A prescribed mean nearest-neighbour distance for AlInO3 (R3c) and the biaxial strain in the (0001) plane required to reach it

The following question is considered: at which biaxial strain in the (0001) plane is a mean nearest-neighbour distance of 1.939 Å obtained for AlInO3 (R3c), within 0.002 Å? It is answered by calculations with MACE-MPA-0 in MACE. The settings open to calculation are restricted to -2, -1, 0, +1 and +2 %.

The starting point is +1 %, for which 1.957 Å is found. Because the current result is too high and stretching a crystal usually moves its atoms apart, the search proceeds to 0 %. The value found there is 1.947 Å. From a straight line through the two most recent results, the target is expected at about −0.8 %. At −1 %, the closest setting available, 1.938 Å is obtained. This value lies within the tolerance of the target, so the search is concluded after three runs.